The question was at which pressure the transverse speed of sound of NaCl (rock salt) would come to 2.878 km/s, with a tolerance of 0.010 km/s. Calculations with PBEsol in Quantum ESPRESSO were used to answer it. Only the settings 0, 2, 4 and 6 GPa were accessible to the calculations.

We started at 0 GPa, which gave 2.631 km/s.

The first result, obtained at the end of the available range, was too low. Only one direction was left to search, and 4 GPa was tried next. It gave 2.849 km/s.

Going further in the same direction, we ran the calculation at 6 GPa and obtained 2.920 km/s.

Both 4 GPa and 6 GPa were run, and their results bracketed 2.878 km/s without either falling inside the tolerance. The nearer one was 4 GPa, which gave 2.849 km/s. Joining the two results by a straight line suggested that the target would be met at about 4.8 GPa.